Calculations with rev-vdW-DF2 in VASP 6.6.1 are used to find the biaxial strain in the (0001) plane at which Mn2CoNiGe2 (P-6m2) has a density of 8.487 g/cm³, within 0.009 g/cm³. Runs are available only at the following settings: -1.5, -1, -0.5 and 0 %.

Starting at 0 %, the run returns 8.434 g/cm³.

The current value is too low. Since stretching a crystal usually lowers its density, the next run uses -1 %, which gives 8.550 g/cm³.

From the last two runs, a linear estimate places the target at about -0.46 %. At -0.5 %, the nearest setting available, the result is 8.493 g/cm³.

That lies within the tolerance, which ends the search.

The table below lists all runs described above, in the order in which they were made.

```
strain (%)	density (g/cm³)
0	8.434
-1	8.550
-0.5	8.493
```